### On the biaxial strain in the (100) plane required for a chosen strain normal to the plane in La4TeS3O4 (Cm)

At which biaxial strain in the (100) plane does the strain normal to the plane of La4TeS3O4 (Cm) reach 0.8 %, within 0.1 %? Calculations with PBE in VASP 6.6.1 are used to find out. Calculations are available only at -1, -0.5, +0.5 and +1 %.

A first calculation at +0.5 % yields −0.4 %.

So far the result is too low. It is known that a crystal that is stretched in a plane usually gets thinner across it. The search therefore moves to −1 %, which gives 0.8 %.

This meets the tolerance. The search is complete.